**Tuning the mean nearest-neighbour distance of GaCuO2 (R-3m) by strain along [0001] under uniaxial stress**

We looked for the strain along [0001] under uniaxial stress at which GaCuO2 (R-3m) has a mean nearest-neighbour distance of 1.8701 Å, to within 0.0010 Å, using PBEsol in the unnamed plane-wave code. Runs were only possible at -0.8, 0, +0.8 and +1.6 %.

A first run was made at 0 % and gave 1.8780 Å.

Because stretching a crystal usually moves its atoms apart and the last result was too high, the next setting followed directly: -0.8 %. Its run gave 1.8694 Å.

The value was within the tolerance, so we stopped after two runs.

Between the runs, interpolation placed exactly 1.8701 Å at about -0.735 %.